## Biaxial strain in the (010) plane as a handle on the volume per atom of AuPdSn8 (C222)

Let's find, for AuPdSn8 (C222), the biaxial strain in the (010) plane at which the volume per atom is 24.456 Å³, allowing 0.040 Å³ either way. The calculations are done with rSCAN in VASP. The runs available to us cover -1.6, -0.8, 0, +0.8 and +1.6 %, and nothing in between.

At 0 %, the first calculation comes out at 24.736 Å³. Here is the reasoning. The value is too high, and stretching a crystal usually gives it more volume. Following that, we pick -0.8 % and get 24.573 Å³. Put a straight line through the last two results and it crosses the target around -1.37 %. The closest setting on offer is -1.6 %, which gives 24.450 Å³. Here the result is inside the tolerance, and the search is done after three runs.

Putting it all together, this table has each run in sequence, first to last.

| strain (%) | volume per atom (Å³) |
|---|---|
| 0 | 24.736 |
| -0.8 | 24.573 |
| -1.6 | 24.450 |